We sought the biaxial strain in the (010) plane at which the minimum direct gap of AlIn3N4 (Cm) reaches 0.579 eV, within 0.009 eV, using LDA calculations in VASP 6.6.1. Runs can be carried out only at -2.25, -1.5, -0.75 and 0 %, with no intermediate settings.

A first calculation at 0 % gives a value of 0.489 eV. With the first run placed at one end of the range of settings and its result too low, all remaining candidates lie on a single side. Among them, -0.75 % comes next, and it gives 0.574 eV. The result lies close enough to 0.579 eV to fall within the tolerance, and no further runs are needed.